Here is how I found the pressure at which AlGaIn2P4 (R3m) has a volume per atom of 22.20 Å³, to within 0.05 Å³. All runs were done with CHGNet 0.3.0 in the chgnet package. I should add that I can only run the calculations at 0, 1, 2 and 3 GPa and at nothing in between.

At 0 GPa, the first calculation came out at 23.12 Å³. The value so far was too high, and since pressure lowers the volume per atom, the next setting had to lie on the side that corrects this. I chose 1 GPa, which gave 22.78 Å³. On a straight line through the previous two points the target falls at about 2.7 GPa. Taking the nearest setting, 3 GPa, gave 22.21 Å³. Since this lies within the tolerance, the search was complete after three runs.